## Data on InSb (wurtzite): strain along [0001] under uniaxial stress and the resulting volume per atom

Runs with r2SCAN in VASP are used to find the strain along [0001] under uniaxial stress at which InSb (wurtzite) has a volume per atom of 35.79 Å³, to within 0.05 Å³. Calculations are available only at the following settings: -2.4, -1.2, 0, +1.2 and +2.4 %.

The first run, at 0 %, gives 35.24 Å³.

As the result to date is too low, and because stretching a crystal usually gives it more volume, the search moves to +2.4 %. This gives 35.78 Å³. As this falls within the tolerance, the search is complete.